Searching crystals of space group R3 that contain oxygen for a target band gap

Among 10 crystals of space group R3 that contain oxygen, we look for a band gap of 5.90 eV, within 0.10 eV. One candidate at a time, G0W0@PBE calculations in VASP give the band gap. All structures come from a prior relaxation with PBEsol.

For each candidate we already know the mean atomic mass, as listed below.

| candidate | mean atomic mass (u) |
|---|---|
| ZnCdSi2O6 | 33 |
| Al3InO6 | 29 |
| ZnCdSn2O6 | 51 |
| AlGa3O6 | 33 |
| ZnCdGe2O6 | 42 |
| LaAlGa2O6 | 40 |
| NaLiVBiO6 | 39 |
| LaScAlGaO6 | 38 |
| Li2ZrMoO6 | 30 |
| CsCdAs3O6 | 51 |

The choice of candidates follows earlier results for crystals of space group R3 that contain oxygen, in which those with a higher mean atomic mass mostly show a smaller band gap.

First comes LaAlGa2O6, with a result of 4.79 eV. Too low, so we pick ZnCdSi2O6, with a lower mean atomic mass of 33 u, and get 4.96 eV. Since the value is too low, we try Al3InO6, which has a lower mean atomic mass (29 u). It gives 5.83 eV. The search therefore ends with this crystal as the one we are looking for.